# Finding the biaxial strain in the (100) plane that gives Ba2TaAlO6 (P4/mmm) a target volume per atom

At which biaxial strain in the (100) plane does the volume per atom of Ba2TaAlO6 (P4/mmm) come to 12.578 Å³, within 0.040 Å³? To answer this, PBEsol calculations are run in Quantum ESPRESSO at several settings. Calculations are possible at -2, -1, 0, +1 and +2 %. Settings in between these values are not covered.

A first run is made at 0 %. It gives 12.777 Å³.

The current result is too high. Since stretching a crystal usually gives it more volume, the next setting is chosen on the side that corrects this, which is −1 %. It gives 12.604 Å³.

This meets the target: at −1 %, the result is 12.604 Å³. In total, two runs were needed.